At which share of Al replaced by Ga does the band gap of LiAlO2 (P3m1) reach 3.5 eV, within 0.1 eV? We answer this with PBE0@PBE calculations in GPAW. The crystal structures were relaxed beforehand with PBE. Runs can be performed at 0, 33.3, 66.7 and 100 %, but not at any intermediate setting.

A first run at 33.3 % gives 3.8 eV. Too high so far. To see which way to move, we add a run at 0 %, giving 4.4 eV. We reverse direction and run at 66.7 %, obtaining 3.4 eV. This matches the target of 3.5 eV within the tolerance, so the search ends. By interpolation, the setting for exactly 3.5 eV is close to 58.3 %.